For Ge3SnSe2S2 (Pm), the share of Ge replaced by Pb is adjusted until the volume per atom comes to 23.844 Å³, within 0.200 Å³. The volume per atom is calculated with PBEsol in VASP. Runs are available only at 0, 33.3, 66.7 and 100 %.

The search starts at 100 %. The result is 26.730 Å³. The starting setting was the most extreme one available. Its value exceeded the target. Settings on the far side do not exist, so the search moved the other way. With 33.3 %, the value is 23.787 Å³.

This value lies close enough to the target of 23.844 Å³. The search is complete. The runs, interpolated, reach exactly 23.844 Å³ at about 34.6 %.